The search covers 12 crystals that contain zirconium, and ends when a candidate with a density of 10.30 g/cm³, within 0.30 g/cm³, is found. Each PBEsol calculation is done in GPAW 26.7.0. The table below gives the known mean atomic mass of every candidate.

```
candidate,structure,mean atomic mass (u)
ZrPt6Si6,P6/mmm,110.0
ZrSnS4,Cmmm,56.4
ZrNbF6,Fm-3m,37.3
ZrSiC2,P3m1,35.8
BaSrZrTiO6,Pmm2,46.0
ZrW3Si4,Pmm2,94.4
ZrNiSiGe,Pm,62.7
Zr3Hf2Pb,P-6m2,139.6
ZrHfRe2W2,Imm2,168.3
ZrAs2,Pnma,80.4
ZrSi2,Fddd,49.1
ZrTi2Pb3O9,Pm,63.5
```

The choice is guided by earlier results for crystals that contain zirconium: in these, the density is mostly higher where the mean atomic mass is higher. Starting with ZrTi2Pb3O9, the result is 8.01 g/cm³. As the result is too low, the search moves to a higher mean atomic mass, choosing ZrW3Si4 (94.4 u). This gives 10.23 g/cm³. This crystal is therefore the one that was looked for, and no further candidates need checking.